We searched 10 crystals of space group I222 for one with a maximum zone-centre phonon frequency without LO shift of 334.9 cm⁻¹, within 9.0 cm⁻¹, computing the maximum zone-centre phonon frequency without LO shift of each candidate in turn with PET-MAD-S 1.6 in UPET 0.3.1.

Earlier calculations provide the volume per atom for the candidates, as summarised in the table.

<table>
<tr><th>candidate</th><th>volume per atom (Å³)</th></tr>
<tr><td>Au2SiPbS4</td><td>24.2</td></tr>
<tr><td>Na4VSbAs4</td><td>26.8</td></tr>
<tr><td>BaTiAg2Se4</td><td>27.2</td></tr>
<tr><td>SrAu2SiS4</td><td>23.7</td></tr>
<tr><td>GaInS2</td><td>23.4</td></tr>
<tr><td>CaAu2SiS4</td><td>23.5</td></tr>
<tr><td>Na4TaSbAs4</td><td>28.1</td></tr>
<tr><td>GaInSe2</td><td>26.1</td></tr>
<tr><td>Na4NbSbAs4</td><td>27.9</td></tr>
<tr><td>GaInTe2</td><td>31.0</td></tr>
</table>

Since crystals of space group I222 with a larger volume per atom have mostly shown a lower maximum zone-centre phonon frequency without LO shift in earlier results, the candidates are chosen with this in mind.

A first calculation for CaAu2SiS4 yields a maximum zone-centre phonon frequency without LO shift of 496.6 cm⁻¹. The result exceeds the target, so the next choice was Na4VSbAs4, with its larger volume per atom of 26.8 Å³. It gives 340.1 cm⁻¹. The target, 334.9 cm⁻¹, is thus matched within the tolerance, and the search ends with this crystal after two runs.